We search among 14 crystals with the rock-salt structure for one with a volume per atom of 7.87 Å³ within 0.80 Å³, computing one candidate at a time with PBEsol+D4 in VASP. The following table gives the known mean atomic mass of each candidate:

| candidate | mean atomic mass (u) |
|---|---|
| YSb | 105 |
| AlN | 20 |
| MgO | 20 |
| LiH | 4 |
| TiC | 30 |
| BiTe | 168 |
| ZrC | 52 |
| AgCl | 72 |
| LaP | 85 |
| MgS | 28 |
| TaN | 97 |
| HfC | 95 |
| WGe | 128 |
| LiCl | 21 |

The choice follows a trend seen in earlier results for crystals with the rock-salt structure. Those with a higher mean atomic mass mostly also have a larger volume per atom.

The search opens with YSb. Its volume per atom is 28.11 Å³. This is too high, so we take a crystal with a lower mean atomic mass next: LiH, whose mean atomic mass is 4 u. It gives 7.69 Å³. The result lies within the tolerance. We take this crystal as the answer and end the search.